The question is which of 13 crystals of four elements has a shear modulus of 14 GPa, within 3 GPa. The shear modulus is calculated for one candidate at a time with SevenNet-0 in SevenNet 0.13.0.

Earlier calculations give the volume per atom for every candidate, listed below.

```
candidate,volume per atom (Å³)
Si3GeN4O2 (P1),12.64
Al6SbAs4P (Cm),23.96
Ag2Au2TeSe (Amm2),25.15
Ba3Ti2SnO9 (P-3m1),13.63
BaRu2SnO6 (Imm2),13.27
In4Sb2AsP (R3m),32.20
In6SbAsP4 (C222),28.47
Ba4Sn3PbO12 (Im-3m),15.14
CoNi7Si4Ge4 (Pm),12.83
KLaZr2O6 (P4/mmm),14.59
Na2PNO6 (Pm),14.63
LaTiAl2O6 (P-3m1),11.56
MgZrNi2Sb2 (R3m),19.17
```

Among crystals of four elements, the earlier results show a trend: a larger volume per atom mostly comes with a lower shear modulus. This tells us where to look.

I started with MgZrNi2Sb2, whose shear modulus comes out as 32 GPa. The value is above the target. A crystal with a larger volume per atom is needed, so I took Al6SbAs4P (volume per atom of 23.96 Å³), and it gives 30 GPa. Too high, so the next choice is In6SbAsP4, whose volume per atom is larger at 28.47 Å³. The result is 20 GPa. A straight line through the last two results puts the target at a volume per atom of about 31.18 Å³. Of the remaining candidates, In4Sb2AsP is closest, at 32.20 Å³, and it gives 12 GPa. So this is the one, and the search ends after four runs.